I looked for the share of Ge replaced by C that brings the lattice parameter c of SiGe (Pm) to 12.6881 Å, within 0.1000 Å, using PBE in GPAW. Keep in mind that runs are only possible at 0, 12.5, 50, 87.5 and 100 %, so the answer has to be one of those settings.

At 100 %, the first calculation comes out at 10.4356 Å.

That first value was too low, and because it came from the setting at the edge of the range, there's just one direction left to try. 50 % came next and gave 11.6187 Å.

From the last two runs, a linear estimate gives about 5 %. The next run is at 0 %, the closest setting available, and it gives 12.9988 Å.

Drawing a straight line through the last two results puts the target at roughly 11 %. The closest available setting, 12.5 %, gives 12.6664 Å.

That sits within the tolerance of the target, so no further runs are needed. Total: four runs.